Which share of In replaced by Al gives Sc3In2N5 (I4/mmm) a mean nearest-neighbour distance of 2.195 Å within 0.007 Å? Calculations with r2SCAN in VASP answer this. No settings other than 0, 25, 50, 75 and 100 % can be run.

At 50 %, the first calculation yields 2.151 Å. The value is below the target. To see the direction of change, the next run is at 0 %, which gives 2.255 Å. A straight line through the last two runs reaches the target at about 29 %. The nearest available setting is 25 %, which gives 2.196 Å. With the result this close to 2.195 Å, within the tolerance, no further runs are needed. The search took three runs.